Finding the biaxial strain in the (001) plane that gives HfO2 (P4_2/nmc) a desired in-plane stress

Here the question is at which biaxial strain in the (001) plane the in-plane stress of HfO2 (P4_2/nmc) comes to -9.3 GPa (within 0.9 GPa). Calculations with SevenNet-l3i5 in SevenNet 0.13.0 provide the answer. Runs are available at -1.6, -0.8, +0.8 and +1.6 % and at no other settings.

Beginning at -0.8 %, we find -4.5 GPa. The value so far is too high. Since more stretching needs more tensile stress, the next run moved to -1.6 %, which gave -9.1 GPa. The result falls within the tolerance, so this setting is the one we keep.